We search 11 sheets that contain tellurium for a minimum direct gap of 0.832 eV, allowing 0.060 eV either way. One candidate at a time, the minimum direct gap is calculated with PBE+D3(BJ) in the unnamed code.

Earlier calculations provide the mean nearest-neighbour distance of every candidate, as listed here.

\begin{tabular}{lrr}
\hline
candidate & form & mean nearest-neighbour distance (Å) \\
\hline
Bi5SbTe8Se & 2 layers & 3.0570 \\
In6Te2Se3S & 2 layers & 2.6571 \\
WMoTe4 & 2 layers & 2.7399 \\
Sb2TeSeS & 2 layers & 2.7903 \\
GaTeCl & single layer & 2.3465 \\
Al2GaInTeSe3 & single layer & 2.4985 \\
MoTeSe & single layer & 2.6068 \\
Bi2Te3 & 3 layers & 3.0991 \\
ZrHf2Te2S4 & single layer & 2.6168 \\
In6TeSe2S3 & single layer & 2.6180 \\
Sb2Te3 & 3 layers & 3.0293 \\
\hline
\end{tabular}

Earlier results for sheets that contain tellurium show that those with a larger mean nearest-neighbour distance mostly have a smaller minimum direct gap. We use this to guide the choice among the candidates.

Our first calculation is for ZrHf2Te2S4, with a result of 1.077 eV.

We are too high, which points to a crystal with a larger mean nearest-neighbour distance. With 2.7399 Å, WMoTe4 fits, and it gives 1.042 eV.

The result is above the target. We therefore move to a larger mean nearest-neighbour distance and try Sb2TeSeS (2.7903 Å), which gives 0.614 eV.

After three runs, we have to stop here. The results and the search rule point to a mean nearest-neighbour distance somewhere from 2.7399 Å to 2.7903 Å, and no candidate we have not yet tried lies in that window. The nearest we came was WMoTe4's value of 1.042 eV.